The share of Zr replaced by Ti that gives Zr3HfO8 (Amm2) a chosen density

Calculations with PBEsol, run in VASP, were used to find the share of Zr replaced by Ti that brings the density of Zr3HfO8 (Amm2) to 7.152 g/cm³, allowing a deviation of 0.070 g/cm³. Calculations for this entry are available only at 0, 33.3, 66.7 and 100 %.

A first calculation at 66.7 % returns 6.615 g/cm³. The result is below what is sought. To learn which way the setting should change, a second calculation is done at 0 %, which gives 7.285 g/cm³.

As the target sits between the results at 0 % and 66.7 %, the next calculation uses 33.3 % from within that range, with the result 6.939 g/cm³. The search ends without a setting inside the tolerance. The target of 7.152 g/cm³ lies between the results for 0 % and 33.3 %, which are neighbours among the available settings, but both miss it. The closest is 0 %, with 7.285 g/cm³. Interpolating linearly between them places the target at roughly 13 %.